Our target is a strain normal to the plane of −2.120 % for SiO2 (P6_222), with a tolerance of 0.200 %. The quantity to vary is the biaxial strain in the (11-20) plane. Calculations are done with r2SCAN+D4 in VASP. Only the settings -2, -1, +1 and +2 % are available for the calculations.

Step 1: run at +1 %. The value is −1.014 %. The value so far is too high. We know that a crystal that is stretched in a plane usually gets thinner across it. This tells us which side to search. The next setting is +2 %, and it gives −2.014 %. This lies within the tolerance, so we are done.